Target mean nearest-neighbour distance of Al8Ga2Sb5AsP4 (C2) reached through the biaxial strain in the (001) plane

Calculations with CHGNet 0.3.0 in the chgnet package are used to find the biaxial strain in the (001) plane at which Al8Ga2Sb5AsP4 (C2) has a mean nearest-neighbour distance of 2.4709 Å, to within 0.0005 Å. Calculations are available for -1, 0, +1 and +2 % only.

The first calculation, at 0 %, results in 2.4672 Å. It is known that stretching a crystal usually moves its atoms apart. As the current value is too low, +2 % is run next and gives 2.4744 Å.

From the last two runs, a straight line suggests about +1.0 %. The closest setting available is +1 %, which yields 2.4712 Å. This is within the tolerance, and the search is ended.